At which strain along [010] under uniaxial stress does the uniaxial stress of CoPdSi2 (P2_1) come to -5.5 GPa, within 0.5 GPa? Calculations with PBEsol in VASP give the answer. Calculations are available only at the following settings: -3, -1.5, +1.5 and +3 %.

The search begins with a run at +1.5 %. The result is 2.1 GPa. The value so far is too high. Since more stretching needs more tensile stress, the next run moves to -1.5 %, which gives -2.5 GPa. Drawing a straight line through the last two results, we expect the target at about -3.5 %. The run at -3 %, the nearest setting we can use, gives -5.6 GPa. That is close enough to the target of -5.5 GPa, and the search ends after three runs.